Matching a required maximum atomic spin moment among films that contain rhodium

Here the task is to find, among 10 films that contain rhodium, a crystal with a maximum atomic spin moment of 0.51 μB, within 0.06 μB. The maximum atomic spin moment is calculated in the unnamed code with PBE, candidate by candidate. The mean nearest-neighbour distance of every candidate is known from previous calculations and is collected in the following table.

```
candidate,crystal structure,film,mean nearest-neighbour distance (Å)
Co3Ag2Rh(11-20),–,"8 Å, Rh at the surface",2.50
Co4NiRh2(100),Imm2,5.2 Å,2.43
Al2CoRh(110),P4/mmm,10.4 Å,2.48
PdPtRh(0001),–,"14 Å, Pt at the surface",2.74
Co2Pt3Rh(101),P4/mmm,5.3 Å,2.48
Co2Rh3Ir(100),–,"13 Å, Co at the surface",2.60
Co4Ni2Rh(11-20),R3m,5.1 Å,2.40
NiPdRh(0001),–,"14 Å, Ni at the surface",2.61
CuPdRh(0001),–,"14 Å, Cu at the surface",2.65
CoRh(10-10),R-3m,3.8 Å,2.47
```

The choice of candidates rests on earlier results for films that contain rhodium: in these, a larger mean nearest-neighbour distance usually comes with a smaller maximum atomic spin moment.

The calculation for the first candidate, Co4NiRh2(100), yields 1.98 μB.

The value exceeds the target, so the search moves to a larger mean nearest-neighbour distance, taking NiPdRh(0001) (2.61 Å). Its result is 0.95 μB.

The last two results, joined by a straight line, point to a mean nearest-neighbour distance of about 2.69 Å. The next candidate is CuPdRh(0001), whose mean nearest-neighbour distance of 2.65 Å comes closest, and it gives 0.47 μB.

It is thus the crystal that was looked for.